Selection of crystals of space group P3m1 by elastic constant C12

Among 12 crystals of space group P3m1, one is sought whose elastic constant C12 equals 60.2 GPa to within 4.0 GPa. Candidates are calculated in turn with PET-OMAD-S, using UPET. Previous calculations have established the volume per atom of all candidates. The values are collected in the table that follows.

```json
[
  {"candidate": "ZrHfTiN3", "volume per atom (Å³)": 10.84},
  {"candidate": "Zn2HgTe2Se", "volume per atom (Å³)": 28.20},
  {"candidate": "Cu2AuI3", "volume per atom (Å³)": 28.28},
  {"candidate": "CdSnPbSe3", "volume per atom (Å³)": 25.60},
  {"candidate": "Al3GaPN3", "volume per atom (Å³)": 12.70},
  {"candidate": "GaB2P3", "volume per atom (Å³)": 14.08},
  {"candidate": "Cd3TeSeS", "volume per atom (Å³)": 28.87},
  {"candidate": "ZrHf2CN2", "volume per atom (Å³)": 11.83},
  {"candidate": "Zn3CdTeS3", "volume per atom (Å³)": 22.68},
  {"candidate": "SnPb3", "volume per atom (Å³)": 39.66},
  {"candidate": "SiGe4Sn8Pb3", "volume per atom (Å³)": 31.69},
  {"candidate": "TiGeSnC", "volume per atom (Å³)": 18.18}
]
```

For crystals of space group P3m1, previous results indicate that the elastic constant C12 is mostly lower where the volume per atom is larger. The choice of the next candidate is based on this trend.

Zn2HgTe2Se is calculated first and gives 35.2 GPa. This is too low, so a crystal with a smaller volume per atom is taken next: Zn3CdTeS3, whose volume per atom is 22.68 Å³. It gives 47.2 GPa. Drawing a straight line through the last two points, one expects the target at a volume per atom of roughly 16.70 Å³. TiGeSnC, with 18.18 Å³, lies nearest to this and yields 63.1 GPa. Its value lies within the tolerance, and this crystal is accordingly the one that was sought. The search required three runs.